At what pressure does the lattice parameter a of AlNi (CsCl type) reach 2.8237 Å, to within 0.0020 Å? We answer this with calculations using LDA in GPAW. It should be borne in mind that the computations are limited to 0, 2.5, 5 and 10 GPa.

The opening run is made at 0 GPa, and it returns 2.8353 Å. Our value is too high at this stage. Since pressure usually shortens the lattice parameters, the next setting to try is 5 GPa, and it gives 2.8114 Å. A straight line through the last two runs reaches the target at about 2.4 GPa. The nearest available setting is 2.5 GPa, which gives 2.8230 Å. We are within the tolerance, so the search is complete.